# Screening films that contain titanium for a crystal with a given electron affinity

We want to find, among 8 films that contain titanium, one whose electron affinity is 6.135 eV to within 0.100 eV. Each candidate is calculated in turn with PBE+U in SIESTA. All structures were first relaxed with PBEsol and then used as they were. The table below lists the band gap of each candidate, taken from earlier calculations.

| candidate | crystal structure | film | band gap (eV) |
|---|---|---|---|
| Ti5S2O8(001) | – | 12 Å, S at the surface | 1.2 |
| TiO2(010) | Pbca | 9.2 Å | 3.1 |
| Sr2ZrTiO6(100) | I4/m | 11.2 Å | 3.2 |
| Ti5Se2O8(001) | – | 12 Å, Se at the surface | 0.7 |
| HfTiO4(110) | C2/m | 7.2 Å | 3.8 |
| ZrTiO4(100) | C2/m | 5.1 Å | 2.5 |
| Sr2HfTiO6(100) | I4/m | 8.4 Å | 3.3 |
| TiGeO4(010) | Cmmm | 9.6 Å | 1.1 |

The choice is guided by a trend seen in earlier results for films that contain titanium: a larger band gap mostly comes with a smaller electron affinity.

We begin with ZrTiO4(100), which gives 2.933 eV.

This is too low, so we turn to a crystal with a smaller band gap: TiGeO4(010), with 1.1 eV. It gives 6.157 eV.

This is the crystal that was sought, so the search ends here.